For RbNb2O5 (Cmmm), the aim is a mean nearest-neighbour distance of 2.108 Å, within 0.001 Å. The question is what biaxial strain in the (001) plane gets there, and r2SCAN calculations in VASP answer it. The calculations can only be run at a fixed set of settings: -2.25, -1.5, -0.75 and 0 %.

To begin with, a calculation at -1.5 % yields 2.098 Å.

The result so far is too low, and physics points the way: stretching a crystal usually moves its atoms apart. Moving accordingly to 0 % gives 2.109 Å. Close enough: the search is complete.